The target is an electron affinity of 3.919 eV, with a tolerance of 0.050 eV, among 14 films with (11-20) faces that contain arsenic. Each candidate is calculated separately with PBE+D3(BJ) in GPAW 26.7.0. All geometries come from an earlier relaxation with PBEsol. For each candidate, the band gap from earlier calculations is as follows.

| candidate | crystal structure | film | band gap (eV) |
|---|---|---|---|
| AlInAsP(11-20) | R3m | 4.1 Å | 1.947 |
| AlGa2BAs4(11-20) | P3m1 | 3.8 Å | 1.387 |
| GaIn2AsN2(11-20) | P3m1 | 5.4 Å | 0.213 |
| AlGa2SbAs2(11-20) | P3m1 | 8.2 Å | 0.842 |
| AlInSbAs(11-20) | R3m | 8.6 Å | 0.903 |
| GaInAsN(11-20) | P3m1 | 5.6 Å | 0.508 |
| Al3Sb2As(11-20) | P3m1 | 10.6 Å | 0.551 |
| Cd2AsCl(11-20) | R3m | 6.6 Å | 1.320 |
| Ga3SbAsP(11-20) | P3m1 | 6.1 Å | 0.245 |
| Ga2SbAs(11-20) | R3m | 10.4 Å | 0.507 |
| GaAlAs2(11-20) | R3m | 6.0 Å | 0.234 |
| Cd2AsBr(11-20) | P3m1 | 8.3 Å | 0.387 |
| In3As2P(11-20) | P3m1 | 4.2 Å | 1.676 |
| In2SbAs(11-20) | R3m | 8.9 Å | 0.836 |

Among films with (11-20) faces that contain arsenic, a larger band gap has mostly gone with a smaller electron affinity in earlier results, so the next candidate is chosen accordingly.

1. The first candidate is GaIn2AsN2(11-20), with an electron affinity of 4.451 eV.
2. The result is above the target, so I moved to a crystal with a larger band gap, namely AlInSbAs(11-20) at 0.903 eV. It gives 4.001 eV.
3. The last result lies above the target. Going to a larger band gap, the choice is Cd2AsCl(11-20) with 1.320 eV, giving 3.987 eV.
4. To bring the value down, the next candidate has a larger band gap: AlGa2BAs4(11-20) (1.387 eV). The result is 3.885 eV.

That is within the tolerance, so this crystal is the one being looked for.